The question here is at which share of Cu replaced by Co the longitudinal speed of sound of Cu (fcc) reaches 4.83 km/s, within 0.05 km/s. We answer it with MEAM calculations in LAMMPS 22 Jul 2025. The available settings are limited to 0, 25, 50, 75 and 100 %.

Starting at 75 %, the result is 5.69 km/s. Since the value is too high and one run shows no direction, we add a run at 100 %. It comes out at 5.94 km/s. The change took us further from the target, so the next setting is 50 %, on the opposite side. It yields 5.66 km/s. We are heading in the right direction, just not far enough yet. At 0 % the result is 4.86 km/s. The result falls within the tolerance, so the search is finished after four runs.